Setting the strain along [110] under uniaxial stress so that SrTiO3 (cubic perovskite) has the required density

Which strain along [110] under uniaxial stress gives SrTiO3 (cubic perovskite) a density of 4.97 g/cm³, within 0.01 g/cm³? Runs with PBE in Quantum ESPRESSO settle this. Restrict the search to -2.4, -1.2, 0, +1.2 and +2.4 %, since these are the only settings at which runs can be carried out.

Starting at 0 %, the calculation gives 5.01 g/cm³. The current result is too high. Given that stretching a crystal usually lowers its density, +1.2 % is the sensible next choice, and it yields 4.97 g/cm³. The result agrees with the target of 4.97 g/cm³ within the tolerance, so no further runs are needed.